The task is to find the pressure at which SrSc2HfO6 (Imm2) has a lattice parameter b of 7.9519 Å, within 0.0200 Å. Calculations with CHGNet 0.3.0, run in the chgnet package, provide the answer. The available runs cover 0, 4, 8 and 16 GPa and nothing in between.

The search opens at 0 GPa, where the result is 8.0570 Å. It is known that pressure usually shortens the lattice parameters. With the current value too high, the search moves to 4 GPa and obtains 7.9515 Å. This result falls inside the tolerance, and the search stops here. Exactly 7.9519 Å would lie at about 3.98 GPa, judging by interpolation between the runs.